## On the share of Te replaced by S required for a target lattice parameter c in SnPb4Te4Se (Imm2)

For SnPb4Te4Se (Imm2), the share of Te replaced by S is sought at which the lattice parameter c comes to 22.68 Å, with a tolerance of 0.08 Å. Each run uses PBE as implemented in GPAW 26.7.0. The available runs are restricted to the settings 0, 25, 50, 75 and 100 %.

Starting at 0 %, the calculation returns 22.94 Å. Because the initial run was made at the extreme setting and its value was too high, the search could continue in one direction only. At 50 % the value is 22.33 Å. A straight line through the last two runs reaches the target at about 21 %. The nearest available setting is 25 %, which gives 22.52 Å. No setting meets the tolerance. The target of 22.68 Å lies between the results for the neighbouring settings 0 % and 25 %, but neither is close enough. The nearer of the two is 25 %, with 22.52 Å. Linear interpolation between the two results reaches the target at about 15 %.